The aim was to find, among 11 crystals of three elements, a crystal whose band gap is 5.611 eV to within 0.200 eV. Each candidate was calculated separately using r2SCAN in VASP 6.6.1. For each candidate, the formation energy from earlier calculations is as follows.

| candidate | formation energy (eV/atom) |
|---|---|
| Zr3Ti2Si3 (P6_3/mcm) | -0.898 |
| B7P2N5 (I-4m2) | -0.669 |
| PbZrO3 (Pbam) | -2.766 |
| Ta2Co9W (R3m) | -0.016 |
| TlPbBr3 (Pnma) | -1.161 |
| Sn2AsP (R3m) | -0.002 |
| Y2Ge2O7 (C2/c) | -2.879 |
| AlCuAg (P3m1) | -0.007 |
| Rb4GeO4 (P-1) | -1.793 |
| Zr2CS (P6_3/mmc) | -1.594 |
| ThSiO4 (I4_1/amd) | -3.677 |

Earlier results for crystals of three elements show that those with a higher formation energy mostly have a smaller band gap, and this is used to guide the choice of candidates. Starting with TlPbBr3, the result is 2.862 eV. Since the result is below the target, I chose a crystal with a lower formation energy, namely Y2Ge2O7 (-2.879 eV/atom), which gave 4.649 eV. That is too low, so the next candidate should have a lower formation energy: ThSiO4, at -3.677 eV/atom. It gave 5.628 eV. This crystal is therefore the one that was sought.